This search covers 10 films that contain zinc. The aim is an ionisation energy of 5.739 eV, with a tolerance of 0.070 eV, and the ionisation energy is computed with PBE in SIESTA 5.4.2 for one candidate at a time. Previous calculations supply the mean nearest-neighbour distance of each candidate. They are summarised in the following table.

| candidate | crystal structure | film | mean nearest-neighbour distance (Å) |
|---|---|---|---|
| ZnCdSeS(11-20) | P3m1 | 6.2 Å | 2.414 |
| ZnSiP2(11-20) | R3m | 7.6 Å | 2.255 |
| MgZn2O3(001) | Immm | 13.5 Å | 2.106 |
| ZnSnSb2(110) | – | 9 Å, Sb at the surface | 2.726 |
| BaZn2As2(101) | I4/mmm | 11.7 Å | 2.713 |
| ZnSnO3(100) | C2/m | 12.6 Å | 1.992 |
| CdZnS2(11-20) | R3m | 11.8 Å | 2.394 |
| Zn2SeS(11-20) | P3m1 | 5.9 Å | 2.364 |
| ZnS(110) | – | 10 Å, S at the surface | 2.319 |
| ZnSnSbAs(110) | – | 9 Å, As at the surface | 2.618 |

A useful guide comes from earlier results for films that contain zinc: where the mean nearest-neighbour distance is larger, the ionisation energy is mostly lower. For the first candidate, Zn2SeS(11-20), the result is 6.127 eV. Since the value is too high, we picked ZnSnSbAs(110), which has a larger mean nearest-neighbour distance of 2.618 Å. The result is 4.592 eV. A straight line through the last two results puts the target at a mean nearest-neighbour distance of about 2.428 Å. Of the remaining candidates, ZnCdSeS(11-20) (2.414 Å) comes nearest, and it gives 5.903 eV. After three runs, we stop here without a suitable crystal. To meet the target of 5.739 eV, the mean nearest-neighbour distance should lie between 2.414 Å and 2.618 Å, as both our results and the search rule indicate. No remaining candidate has mean nearest-neighbour distance in that interval. The closest we came was ZnCdSeS(11-20), with 5.903 eV.